A target band gap among crystals that contain silicon

To find a crystal with a band gap of 5.7 eV, within 0.3 eV, among 16 crystals that contain silicon, we calculate the band gap of the candidates one by one, with GLLB-SC in GPAW. Before these calculations, the structures had been relaxed with a different method, HSE06.

The following table shows the mean atomic mass, which is known for every candidate.

```
candidate              mean atomic mass (u)
Si3Sn3N8 (Imm2)                        39.5
HfSi5N8 (I-4)                          30.8
ZnSiAsP (P-4)                          49.8
SiO2 (P4_12_12)                        20.0
ZnAg2SiS4 (I-4)                        54.7
CdSiP2 (I-42d)                         50.6
SiGe (wurtzite)                        50.4
Ga4Si2SeS (I-4)                        55.8
ZnSiAsP (I2_12_12_1)                   49.8
Ca2SiSnP4 (I-4)                        43.9
SiC (P3m1)                             20.0
SiGeO4 (I-4)                           27.5
CdSiSbAs (I2_12_12_1)                  84.3
SiGe (P-6m2)                           50.4
Hf3Si3N8 (C2)                          52.3
Si3N4 (P31c)                           20.0
```

In earlier results for crystals that contain silicon, the mean atomic mass and the band gap mostly move in opposite directions: a higher mean atomic mass tends to come with a smaller band gap. This informs which candidate we take. For Ga4Si2SeS, the first candidate, the band gap is 2.0 eV. The result falls short of the target. Next comes Si3Sn3N8, with a lower mean atomic mass of 39.5 u, and it gives 3.2 eV. That is too low, so we turn to a crystal with a lower mean atomic mass: SiO2, whose mean atomic mass is 20.0 u. It gives 10.0 eV. Treating the last two results as lying on a straight line, we expect the target near a mean atomic mass of 32.3 u. We take HfSi5N8, whose mean atomic mass of 30.8 u is closest, and get 5.8 eV. So this is the crystal in question, and no further candidates need to be checked.